**Defect formation energy of bismuth vacancies: search for a target value**

Which of 15 bismuth vacancies has a defect formation energy of 3.89 eV, within 0.20 eV? The defect formation energy is calculated with PBEsol in the unnamed plane-wave code, one candidate at a time.

The table lists the outward shift of the neighbours of each candidate from earlier calculations.

```
candidate   crystal structure                                                                 defect  mean outward shift of neighbours (Å)
PtBi                NiAs type                                           Bi vacancy, cell of 47 atoms                                   0.0
KBiS2                    R-3m                                           Bi vacancy, cell of 27 atoms                                   0.2
Ga4CdBi4S                  Cm                             Bi vacancy (site 3 of 4), cell of 29 atoms                                  −0.9
GeBi2O5                Cmc2_1                                           Bi vacancy, cell of 31 atoms                                   0.4
YPdBi            half-Heusler                                           Bi vacancy, cell of 23 atoms                                   0.1
SnBi                     Imm2  Bi vacancy, +2.4% biaxial strain in the (100) plane, cell of 31 atoms                                  −0.2
Ge2BiSbTe5                 Cm                                           Bi vacancy, cell of 35 atoms                                   0.0
LaNiBi           half-Heusler                                           Bi vacancy, cell of 23 atoms                                   0.2
Ag2BiO3                    Pc                             Bi vacancy (site 2 of 2), cell of 23 atoms                                   0.5
Bi2SO2                 I4/mmm                                           Bi vacancy, cell of 24 atoms                                   0.1
PtBi2                    Pa-3                                           Bi vacancy, cell of 23 atoms                                  −0.1
SrAgBiSe3              P2_1/m                                           Bi vacancy, cell of 23 atoms                                   0.0
BaSrBiCl               P4/mmm                                           Bi vacancy, cell of 31 atoms                                   0.0
Bi3SbTe6                    –                      Bi vacancy (site 3 of 3), sheet, cell of 19 atoms                                   0.2
CaCdBi4O12                 Pm                             Bi vacancy (site 1 of 2), cell of 35 atoms                                   0.1
```

Among bismuth vacancies, a larger outward shift of the neighbours has mostly gone with a higher defect formation energy in earlier results. The search uses this to pick the next candidate. For the Bi vacancy in BaSrBiCl, the first candidate, the defect formation energy comes out as 2.38 eV. The target lies above this value, so the Bi vacancy in KBiS2, at a larger outward shift of the neighbours of 0.2 Å, is calculated next: 4.85 eV. The target lies below this value, so the Bi vacancy in YPdBi, at a smaller outward shift of the neighbours of 0.1 Å, is calculated next: 3.77 eV. This crystal meets the target of 3.89 eV, so the search stops here.